This entry searches 9 crystals with the rock-salt structure for one with a density of 8.16 g/cm³, allowing 0.30 g/cm³. I calculate candidates in turn with revPBE+D4, using VASP. The following table gives the known mean atomic mass for every candidate.

```
candidate  mean atomic mass (u)
NaH                       12.00
CoO                       37.47
GaN                       41.87
PbSe                     143.09
KBr                       59.50
WGe                      128.24
PbTe                     167.40
HgTe                     164.09
PbS                      119.63
```

For crystals with the rock-salt structure, earlier results suggest that a higher mean atomic mass mostly goes with a higher density, and the choice of candidates follows this.

The calculation for CoO, the first candidate, gives 6.60 g/cm³. The result is below the target. I turn to a crystal with a higher mean atomic mass, KBr (59.50 u), which gives 2.58 g/cm³. The result for KBr moved away from the target, against the rule of thumb, so mean atomic mass is not all that matters. The search continues. Since the value is too low, a higher mean atomic mass is needed. HgTe has 164.09 u and gives 9.96 g/cm³. A straight line through the last two results puts the target at a mean atomic mass of about 138.58 u. Of those left, PbSe comes nearest (143.09 u). It gives 8.24 g/cm³. That matches the target of 8.16 g/cm³, and the search stops after four runs.